**Search over the pressure for a specified band gap in K3NaS2O8 (P-3m1)**

This workflow searches for the pressure that brings the band gap of K3NaS2O8 (P-3m1) to 5.39 eV (tolerance 0.07 eV). Each run is a PBE calculation in SIESTA 5.4.2. Only the settings 0, 2.5, 5, 7.5 and 10 GPa are available for runs in this workflow.

A first calculation at 0 GPa returns 5.23 eV. With the first run at the limit of the range giving too low a value, the remaining settings all lie on one side of it. Of these, 2.5 GPa is taken next. The result is 5.58 eV. No setting meets the tolerance. The target of 5.39 eV lies between the results for the neighbouring settings 0 GPa and 2.5 GPa, but neither is close enough. The nearer is 0 GPa, at 5.23 eV. A straight line between the two results reaches the target at about 1.1 GPa.